The goal is a mean nearest-neighbour distance of 2.090 Å, with a tolerance of 0.040 Å. We go through 17 crystals of space group R-3m one at a time and calculate the mean nearest-neighbour distance with SevenNet-0 in SevenNet.

The table below lists the known mean atomic mass for every candidate.

| candidate | mean atomic mass (u) |
|---|---|
| CoNiO2 | 37.41 |
| Ca2AuBrO2 | 64.84 |
| AlNi | 42.84 |
| K4ZnAs2 | 53.09 |
| CdPbSe2 | 119.39 |
| YScTe2 | 97.27 |
| CeZr | 115.67 |
| Zr2HfNb2O10 | 47.12 |
| TlBiS2 | 119.37 |
| Mg8As4BrCl3 | 42.52 |
| Ti4CrN5 | 31.35 |
| Nb2Cr3Mo | 72.96 |
| NdSiO | 62.77 |
| TaCo3 | 89.44 |
| MgHgO2 | 64.22 |
| KBiO2 | 70.02 |
| Al4CoNi2Ru | 48.16 |

Among crystals of space group R-3m, a higher mean atomic mass mostly goes with a larger mean nearest-neighbour distance, according to earlier results. The search uses this to choose among the candidates.

First, we calculate CdPbSe2 and obtain 2.967 Å.

Since the value is too high, the next choice is K4ZnAs2, with a lower mean atomic mass of 53.09 u. The calculation returns 2.949 Å.

To bring the result down toward the target, we choose a lower mean atomic mass: Ti4CrN5 with 31.35 u, giving 2.102 Å.

That identifies the crystal in question, which ends the search after three runs.